The share of Te replaced by Se is sought at which the mean nearest-neighbour distance of GeBiSbTe4 (single layer) comes to 2.83 Å, to within 0.01 Å. Runs use PBEsol with SIESTA. The entries for this crystal cover 0, 25, 50, 75 and 100 % and no other settings.

The first run, at 0 %, gives 3.01 Å. Because the first run, at the end of the range, gave too high a value, all remaining candidates lie on one side. The next is 50 %, with a result of 2.91 Å. Drawing a straight line through the last two runs puts the target near 90 %. The closest available setting is 100 %, which gives 2.83 Å. This satisfies the tolerance. No more settings are tried.